# Screening crystals of four elements for a chosen density

Here the question was which of 12 crystals of four elements reaches a density of 5.3 g/cm³, to within 0.2 g/cm³. The candidates were done one after another with PBEsol in Quantum ESPRESSO.

For each candidate, the mean atomic mass is already known, as listed below.

```
candidate            mean atomic mass (u)
Ba2NbAlO6 (Fm-3m)                   49.05
Pb4Te2SeS (R3m)                    149.38
VW2CN2 (Cm)                         76.44
GaCoNiCu (F-43m)                    62.72
Ga2In3As2P3 (Imm2)                  72.67
LiTa2InN4 (I-4m2)                   67.46
YScInN3 (P3m1)                      48.45
Y2Sc5InN8 (C222)                    39.34
RhWMo2O8 (Cmm2)                     50.55
Mg3ZnHg2O6 (C2)                     52.96
Ta2Sn2Pb4O13 (Imm2)                 77.91
ZrHf2MoN4 (P-6m2)                   75.02
```

For crystals of four elements, earlier results suggest a trend: the mean atomic mass and the density tend to rise together, so those with a higher mean atomic mass mostly have a higher density. This guides which one to pick.

Starting with RhWMo2O8, the calculated density is 7.7 g/cm³. This is more than the target, which points toward a lower mean atomic mass. Y2Sc5InN8, with 39.34 u, gives 5.4 g/cm³. This crystal is the answer, since its result is within the tolerance of the target.